Calculations with SOGGA11 in VASP 6.6.1 were run to find the strain along [100] under uniaxial stress that brought the volume per atom of AgGaS2 (I-42d) to 22.768 Å³ within 0.010 Å³. Only the settings 0, +1, +2 and +3 % were available for runs.

Run one was done at 0 % and gave 22.116 Å³.
It was known that stretching a crystal usually gives it more volume. As the current value was too low, the search moved to +2 %, which gave 22.772 Å³.
This satisfied the target value, 22.768 Å³, within the tolerance. The search was stopped after two runs.
Interpolation between the runs placed the exact value of 22.768 Å³ at about +1.99 %.